PBE calculations in VASP 6.6.1 are used to find the biaxial strain in the (100) plane that gives CdSiO3 (C2/m) a mean nearest-neighbour distance of 1.7451 Å. A result within 0.0006 Å counts as a match. No setting other than -4.5, -3, -1.5 and 0 % is open for a run.

First run: 1.7503 Å at −1.5 %.

The value so far is too high. It is known that stretching a crystal usually moves its atoms apart. The next setting is therefore −3 %. It gives 1.7486 Å.

The last step went the right way but not far enough. The next run is at −4.5 %, further on. It gives 1.7453 Å.

This is within the tolerance of the target. The search ends.